The search covers 14 crystals that contain zinc. Mean nearest-neighbour distance is calculated successively with PBEsol in the unnamed code until a value within 0.0300 Å of 2.5093 Å is found. Mean atomic mass is already known for each candidate:

| candidate | structure | mean atomic mass (u) |
|---|---|---|
| ZnSnAs2 | P-4m2 | 83 |
| MgZnGeO3 | P3m1 | 35 |
| MgZn4Cd3O8 | Cm | 47 |
| ZnCdHgTe3 | P1 | 127 |
| ZnBe2CdTeSe3 | Cm | 70 |
| Zn10Te3SeS6 | P1 | 65 |
| TiZn | CsCl type | 57 |
| Zn2CdSe3 | P3m1 | 80 |
| Zn3TeS2 | P3m1 | 65 |
| Zn4As2S | P3m1 | 63 |
| ZnSiP2 | P-4m2 | 39 |
| Zn2Si | cubic Laves | 53 |
| ZnO | R3m | 41 |
| ZnHgSe2 | Pmn2_1 | 106 |

The choice of the next candidate follows a trend seen in earlier results for crystals that contain zinc: a higher mean atomic mass mostly comes with a larger mean nearest-neighbour distance.

1. ZnBe2CdTeSe3 is calculated first. Result: 2.3280 Å.
2. The value is too low. ZnSnAs2, whose mean atomic mass is higher at 83 u, is calculated next and gives 2.4895 Å.

This crystal fits the search, which ends after two runs.